At which biaxial strain in the (11-20) plane does the maximum zone-centre phonon frequency without LO shift of TiO2 (P6_222) reach 989 cm⁻¹, within 2 cm⁻¹? Calculations with PBEsol in VASP answer this. We can compute the crystal only at -4.5, -3, -1.5 and 0 %.

The first run, at -4.5 %, gives 1012 cm⁻¹. The search starts at an extreme setting, and the value there is too high. That leaves only one direction to go. Setting -3 % comes next and yields 1001 cm⁻¹. A straight line through the last two runs reaches the target at about -1.4 %. The nearest available setting is -1.5 %, and it gives 989 cm⁻¹. This one is within the tolerance, and the search finishes.